Which of these 11 crystals that contain vanadium has a density of 4.698 g/cm³, to within 0.200 g/cm³? We find out by calculating candidates one after another with PET-MAD-S 1.6 in UPET.

Here is the known mean atomic mass for every candidate.

```
candidate         mean atomic mass (u)
Ti3VAl2N2 (P3m1)                 34.57
TaVIn2O8 (Amm2)                  49.13
YVO4 (I4_1/amd)                  33.97
Nb2VCN2 (I4/mmm)                 46.13
V3B3N8 (P-6)                     21.24
V2O (C222)                       39.29
Ta3VSe10 (Pm)                    98.82
VSi2 (P6_222)                    35.70
VMo2N3 (R32)                     47.48
ZrTi2VC4 (C2/m)                  35.74
TaV2N3 (R32)                     54.14
```

Among crystals that contain vanadium, those with a higher mean atomic mass mostly have a higher density as well, judging by earlier results. That shapes which candidate we try.

For the first candidate, V2O, the density is 5.941 g/cm³.

The result is above target, so a lower mean atomic mass is called for. V3B3N8 has 21.24 u and comes out at 3.668 g/cm³.

Linear estimate from the last two results: a mean atomic mass of about 29.42 u. Among the candidates left, YVO4 is closest (33.97 u) and gives 4.229 g/cm³.

The result is below target, so a higher mean atomic mass is called for. ZrTi2VC4 has 35.74 u and comes out at 5.570 g/cm³.

That is too high, so we move to a crystal with a lower mean atomic mass: Ti3VAl2N2, at 34.57 u. It gives 4.514 g/cm³.

This crystal fits the requirement, which wraps up the search after five runs.